## Finding a crystal of a chosen effective electron mass among crystals that contain antimony

Among 12 crystals that contain antimony, one with an effective electron mass of 0.205 mₑ, within 0.010 mₑ, is to be found. Candidates are calculated one at a time with r2SCAN in VASP 6.6.1. The candidates and their band gap, taken from earlier calculations:

```json
[
  {"candidate": "Al3Ga2Sb4As", "structure": "Imm2", "band gap (eV)": 0.9},
  {"candidate": "Zn2SiGeSb4", "structure": "Pc", "band gap (eV)": 0.3},
  {"candidate": "Hf2Sb2O7", "structure": "Fd-3m", "band gap (eV)": 2.6},
  {"candidate": "AlIn5SbAs3P2", "structure": "P1", "band gap (eV)": 0.5},
  {"candidate": "Al3SbAs2", "structure": "C222", "band gap (eV)": 1.3},
  {"candidate": "Al3Ga2Sb4As", "structure": "Cm", "band gap (eV)": 0.9},
  {"candidate": "Al2Ga2SbAs2P", "structure": "Ama2", "band gap (eV)": 1.1},
  {"candidate": "ZrIrSb", "structure": "half-Heusler", "band gap (eV)": 1.7},
  {"candidate": "Ag3Bi2SbS6", "structure": "P-3m1", "band gap (eV)": 0.4},
  {"candidate": "Al2Ga2Sb3P", "structure": "Cmm2", "band gap (eV)": 0.5},
  {"candidate": "Al3Ga3SbAs3P2", "structure": "P31m", "band gap (eV)": 1.5},
  {"candidate": "Zn4Sn4Sb2AsP5", "structure": "P1", "band gap (eV)": 0.6}
]
```

Earlier results for crystals that contain antimony show that those with a larger band gap mostly have a larger effective electron mass. This was used to guide the choice.

A first calculation, for Zn4Sn4Sb2AsP5, gives 0.062 mₑ.

Since the last value falls short of the target, a candidate with a larger band gap is chosen. Al3SbAs2 (1.3 eV) gives 0.205 mₑ.

This crystal meets the target. The search was completed in two runs.